One of 8 films with (001) faces with an ionisation energy of 7.1 eV, within a tolerance of 0.1 eV, is sought. The candidates are calculated in turn with PW91, using SIESTA. Prior to these calculations, the structures had been relaxed with PBEsol. The table below lists the band gap of the candidates, as obtained in earlier calculations.

| candidate | crystal structure | film | band gap (eV) |
|---|---|---|---|
| LiAlO2(001) | P4_12_12 | 6.3 Å | 3.93 |
| OsSe2(001) | Pa-3 | 8.9 Å | 0.26 |
| SiGeO4(001) | P2_1 | 7.0 Å | 2.81 |
| AlInSi2O7(001) | – | 9 Å, In at the surface | 2.19 |
| HfO2(001) | P2_1/c | 7.8 Å | 4.24 |
| MnO2(001) | Pnma | 4.6 Å | 0.63 |
| HfSO(001) | P2_13 | 5.7 Å | 2.63 |
| ScAlSi2O7(001) | – | 9 Å, Sc at the surface | 2.72 |

Among films with (001) faces, earlier results indicate that the ionisation energy is mostly higher where the band gap is larger. The candidates are selected with this in mind. As the first candidate, HfSO(001) is taken. Its ionisation energy comes out as 5.7 eV. A crystal with a larger band gap is needed because the last value is too low. The choice falls on LiAlO2(001) (band gap 3.93 eV), which gives 6.4 eV. The value is too low. The next candidate is therefore HfO2(001), whose band gap is larger, at 4.24 eV, and for which 7.0 eV is obtained. This crystal meets the target of 7.1 eV within the tolerance and is thus the one that was sought. The search required three runs.